# Which share of Si replaced by Ga gives Si2GeC (Cm) the wanted lattice parameter a

We searched for the share of Si replaced by Ga that gave Si2GeC (Cm) a lattice parameter a of 12.930 Å, within 0.010 Å. The calculations used r2SCAN in VASP. We could run the calculations at 0, 5.56, 8.33 and 16.67 % and at no other settings.

The search began at 0 %, which gave 12.962 Å. The first run had used the setting at one end of the range. Its result was too high. Only settings on one side were left. The next was 5.56 %. It gave 12.925 Å. The target was 12.930 Å, and this result fell within the tolerance. The search ended. An interpolation between the runs placed exactly 12.930 Å at about 4.81 %.